At what strain along [010] under uniaxial stress does the Fermi velocity of WMo2 (Fmmm) come to 7.111 ×10⁵ m/s, within 0.004 ×10⁵ m/s? I answered this with PBE calculations in SIESTA. It should be said that runs could only be carried out at -2, -1, 0, +1 and +2 %, and no intermediate settings were considered.

I started at −1 %, which gives 7.126 ×10⁵ m/s. The value is above the target, but with only one result the direction is unclear, so I tried 0 % next, which gives 7.124 ×10⁵ m/s. Since the last step did not go far enough, the next run was at +1 %, further on. The result is 7.110 ×10⁵ m/s. This is within the tolerance, so the search ended here. An interpolation between the runs suggests that exactly 7.111 ×10⁵ m/s corresponds to about +0.93 %.